Goal: find, among 11 crystals that contain cadmium, a crystal whose band gap is within 0.06 eV of 1.19 eV. The band gap of each candidate is calculated separately with vdW-DF-cx in SIESTA.

Earlier calculations give the mean nearest-neighbour distance of each candidate, listed below.

```
candidate	mean nearest-neighbour distance (Å)
LiCdBi (half-Heusler)	2.951
MgCdS2 (Cm)	2.487
Zn3Cd5Se7S (R3m)	2.554
MgCdGe2P4 (I-4)	2.416
MgCdSe2 (R-3m)	2.785
Cd2AgAu (Heusler)	2.878
CdGeP2 (I-42d)	2.419
Cd2Ge2AsP3 (C2)	2.424
CdS (wurtzite)	2.541
CdZnS2 (Cm)	2.398
CdAg2 (I4/mmm)	2.850
```

The search draws on a trend seen earlier for crystals that contain cadmium: a larger mean nearest-neighbour distance mostly comes with a smaller band gap.

First, Zn3Cd5Se7S is calculated. Its band gap is 0.64 eV.

To bring the value up, CdZnS2 is chosen for its smaller mean nearest-neighbour distance of 2.398 Å. It yields 1.54 eV.

From a straight line through the last two points, the target lies at a mean nearest-neighbour distance of about 2.459 Å, so MgCdS2, the nearest remaining candidate at 2.487 Å, is next and gives 2.13 eV.

The result for MgCdS2 departs from the expected trend, which shows that the mean nearest-neighbour distance is only a rough guide. The search proceeds. Since the value is above the target, the next candidate has a larger mean nearest-neighbour distance: CdS at 2.541 Å, giving 1.25 eV.

The target of 1.19 eV is reached with CdS, at 1.25 eV, after four runs.